## Which of the films with (100) faces has the wanted minimum direct gap

Which of these 14 films with (100) faces reaches a minimum direct gap of 2.83 eV? A miss of up to 0.10 eV is allowed. We compute the minimum direct gap of one candidate after another, using PBEsol in Quantum ESPRESSO.

The table shows the mean nearest-neighbour distance for every candidate, taken from earlier calculations.

| candidate | crystal structure | film | mean nearest-neighbour distance (Å) |
|---|---|---|---|
| SiGeO4(100) | Cmmm | 15.2 Å | 1.782 |
| Cs2S3(100) | Cmc2_1 | 15.1 Å | 2.598 |
| MgSiO3(100) | C2/m | 20.7 Å | 1.775 |
| GaIn4P5(100) | Imm2 | 8.2 Å | 2.451 |
| BaZrS3(100) | Pnma | 3.5 Å | 2.563 |
| LaNbSi2O8(100) | I-4m2 | 10.3 Å | 1.729 |
| ZrO2(100) | P4_2/nmc | 5.4 Å | 2.061 |
| CdHg4Te5(100) | I-4m2 | 9.2 Å | 2.771 |
| CaCdF4(100) | C2/m | 12.5 Å | 2.321 |
| Sc2InN3(100) | C2/m | 13.6 Å | 2.219 |
| TiGeO4(100) | Cmmm | 6.4 Å | 1.828 |
| Cd2HgSe2S(100) | Imm2 | 8.5 Å | 2.544 |
| SrHfO3(100) | I4/mcm | 8.6 Å | 2.107 |
| Hg5SeS4(100) | I-4m2 | 4.2 Å | 2.474 |

Earlier work on films with (100) faces helps here. In those crystals, the minimum direct gap mostly falls as the mean nearest-neighbour distance rises. So we pick candidates accordingly. The first candidate is Hg5SeS4(100). Its minimum direct gap comes out at 1.10 eV. Too low. The next candidate should have a smaller mean nearest-neighbour distance. We take ZrO2(100) (2.061 Å), which gives 2.59 eV. A smaller mean nearest-neighbour distance should bring the value up. So we try TiGeO4(100), at 1.828 Å. The result is 2.64 eV. That is too low. So we pick a crystal with a smaller mean nearest-neighbour distance: MgSiO3(100), whose mean nearest-neighbour distance is 1.775 Å. It gives 3.35 eV. The result is above the target. We move to SiGeO4(100), with a larger mean nearest-neighbour distance of 1.782 Å. Its result is 2.76 eV. That is the crystal we wanted. It took five runs.